### The lattice thermal conductivity at 300 K of AlN (wurtzite) as a function of biaxial strain in the (0001) plane: locating a target value

We want to find the biaxial strain in the (0001) plane at which AlN (wurtzite) has a lattice thermal conductivity at 300 K of 343 W/(m K), to within 6 W/(m K). The calculations are done with PBEsol in GPAW. The runs can only be carried out at the following settings: -2, -1, 0, +1 and +2 %.

Run 1 is made at 0 %. Result: 311 W/(m K).
Too low. To learn the direction, we make a second run at +2 %, which yields 253 W/(m K).
A straight line through the two latest points gives about -1.1 %. We run the nearest available setting, -1 %, and get 339 W/(m K).
At -1 %, with 339 W/(m K), the target of 343 W/(m K) is met after three runs.

The following table summarises the runs in the sequence in which they were performed.

```
strain (%)	lattice thermal conductivity at 300 K (W/(m K))
0	311
2	253
-1	339
```